We look for the biaxial strain in the (001) plane that brings the mean nearest-neighbour distance of Si5Ge2C3 (I-4m2) to 2.0004 Å, with a tolerance of 0.0030 Å, using r2SCAN calculations in VASP. Calculations are possible at -3, -1.5, 0, +1.5 and +3 %, but not at any setting in between.

The first calculation is made at 0 % and gives 2.0283 Å. The value so far is too high. Since stretching a crystal usually moves its atoms apart, the next setting should be −3 %, which gives 1.9998 Å. As this falls within the tolerance, we stop the search, having made two runs in total.